### Finding a crystal with a given longitudinal speed of sound among crystals that contain tin

I search 10 crystals that contain tin for a longitudinal speed of sound of 7.7 km/s, within 0.2 km/s, calculating each candidate in turn with PET-OMat-S in UPET 0.3.1. The mean nearest-neighbour distance of each candidate is known from earlier calculations and is listed below.

\begin{tabular}{lrr}
\hline
candidate & structure & mean nearest-neighbour distance (Å) \\
\hline
CoAgSn2 & P-3m1 & 2.647 \\
BeCu2SnSe4 & Aem2 & 2.334 \\
NiCuSnBi & P3m1 & 2.592 \\
SiGe3Sn2N8 & Pm & 1.851 \\
Ga2SnTe & I-42d & 2.702 \\
Ni3Ag2Sn2 & C2/m & 2.582 \\
SiGe7Sn2 & Imm2 & 2.521 \\
Si4SnC5 & P3m1 & 1.913 \\
Na2FeSnS4 & I-42m & 2.437 \\
CsRbSnCl6 & F-43m & 2.760 \\
\hline
\end{tabular}

Earlier results for crystals that contain tin show that those with a larger mean nearest-neighbour distance mostly have a smaller value of longitudinal speed of sound. I use this to choose the next candidate.

1. First I calculate CoAgSn2 and get 3.7 km/s.
2. The result is below the target. Next is Si4SnC5, with a smaller mean nearest-neighbour distance of 1.913 Å, which gives 9.5 km/s.
3. Too high, so I move to a larger mean nearest-neighbour distance and pick BeCu2SnSe4 (2.334 Å). The result is 4.0 km/s.

I did not find a suitable crystal. Based on the results and the guiding rule, the target of 7.7 km/s calls for a mean nearest-neighbour distance between 1.913 Å and 2.334 Å, and the candidates not yet computed all lie outside that range. Over three runs, the closest result was for Si4SnC5, with 9.5 km/s.